Calculations with PET-OMat-S in UPET were performed for one candidate at a time, to identify which of 10 crystals of space group Pm has a longitudinal speed of sound of 5.82 km/s within 0.08 km/s.

The table below lists the mean nearest-neighbour distance of each candidate as known from earlier calculations.

```
candidate	mean nearest-neighbour distance (Å)
Bi3Sb	3.0521
Ta5Nb2WC6	2.1897
ScAl2GaN4	1.9271
CoPtSi2	2.3278
AlIn3N4	2.0389
HfCo2NiSi4	2.3531
AlGaSbAs	2.5413
Si2GeSn3N8	1.8525
Ni8Si5Ge3	2.3120
Mn2Fe3Ni4Pt3	2.5184
```

Earlier results for crystals of space group Pm show that those with a larger mean nearest-neighbour distance mostly have a lower longitudinal speed of sound. This trend guided the choice of candidates. For ScAl2GaN4, the first candidate, the calculated longitudinal speed of sound is 8.41 km/s. To lower the result, a candidate with a larger mean nearest-neighbour distance was selected: AlGaSbAs, with 2.5413 Å. It gives 4.60 km/s. From a straight line through the previous two results, the target corresponds to a mean nearest-neighbour distance of about 2.3446 Å. HfCo2NiSi4, at 2.3531 Å, is nearest among those left. Its result is 5.60 km/s. A straight line through the last two results puts the target at a mean nearest-neighbour distance of about 2.3117 Å. Of the remaining candidates, Ni8Si5Ge3 (2.3120 Å) comes nearest and gives 5.81 km/s. The result matches the target of 5.82 km/s within the tolerance, so this is the crystal sought.